## Na2S (antifluorite): adjusting the biaxial strain in the (001) plane to obtain a set strain normal to the plane

The aim of this part was to find the biaxial strain in the (001) plane at which the strain normal to the plane of Na2S (antifluorite) reached −1.102 %, within 0.100 %. To answer this, calculations were run with r2SCAN+D4 in VASP. We were able to run the calculations at -2, -1, +1 and +2 % and at no other settings.

The first setting tried was −1 %, and the result was 0.681 %. At this point the value was too high. From physics, a crystal that is stretched in a plane usually gets thinner across it. Following this, +1 % was run next and gave −0.567 %. From a straight line through the two most recent runs, the target lay at about +1.9 %. The next run was made at +2 %, the nearest available setting, and gave −1.153 %. The result was within the tolerance, and the search ended here after three runs.